Among 10 crystals of space group Cm, I looked for one with a band gap of 0.96 eV, within 0.20 eV, calculating the band gap with PBE in GPAW 26.7.0 for one candidate at a time. The crystal structures had been relaxed beforehand with PBEsol.

Each candidate's mean atomic mass, known in advance, is given below:

| candidate | mean atomic mass (u) |
|---|---|
| Zn4Be2Te2Se3S | 66.98 |
| Nb2B2SO7 | 29.29 |
| Al3GaO6 | 24.67 |
| Pb2TeSe | 155.24 |
| KLaC2O6 | 29.80 |
| PtWTe2S2 | 116.37 |
| AlGa4InP6 | 50.54 |
| Ba3SrHg2Bi4 | 173.67 |
| MgZnSn2O6 | 42.31 |
| NbW2CN2 | 83.44 |

To choose the next candidate, I relied on earlier results for crystals of space group Cm: those with a higher mean atomic mass mostly show a smaller band gap. The search began with AlGa4InP6, which gave 1.36 eV. The result being too high, the next candidate was Zn4Be2Te2Se3S, which has a higher mean atomic mass (66.98 u). It gave 1.06 eV. The search can stop here, as this crystal matches the target value, 0.96 eV.